### A search over the share of Si replaced by Ge for a target transverse speed of sound of Si (diamond)

I ask at which share of Si replaced by Ge the transverse speed of sound of Si (diamond) reaches 2.908 km/s, within 0.100 km/s, and answer this with SevenNet-l3i5 calculations in SevenNet 0.13.0. For this question I was limited to 0, 25, 50, 75 and 100 %.

My first run, at 75 %, gives 2.730 km/s.

This is too low, and a single run does not show which direction to take, so I run a second calculation at 25 %. It gives 3.792 km/s.

With the target bracketed by 25 % and 75 %, I try 50 %, which lies between the two, and find 3.228 km/s.

I could not find a setting that reaches 2.908 km/s within the tolerance. The neighbouring settings 50 % and 75 % bracket the target, yet both miss it. I report 75 % as the closest, at 2.730 km/s, and a straight line between the two results crosses the target at roughly 66 %.